**Finding the biaxial strain in the (0001) plane at which KNaI2 (R-3m) reaches a given density**

The task is to find the biaxial strain in the (0001) plane at which KNaI2 (R-3m) has a density of 3.276 g/cm³, within 0.010 g/cm³. For this, calculations are made with r2SCAN in VASP 6.6.1. Runs are restricted to a fixed set of settings, namely -3, -1.5, 0, +1.5 and +3 %.

The search is started at 0 %, where 3.379 g/cm³ is obtained. A value that is too high has been obtained. As stretching a crystal usually lowers its density, the next run is made at +1.5 %. This run yields 3.333 g/cm³. From the last two runs, a straight line gives about +3.4 % for the target. The closest available setting, +3 %, is chosen, and 3.282 g/cm³ is found. This is within the tolerance, so the search is complete.

In the following table, the runs are shown in the sequence in which they were made.

| strain (%) | density (g/cm³) |
|---|---|
| 0 | 3.379 |
| 1.5 | 3.333 |
| 3 | 3.282 |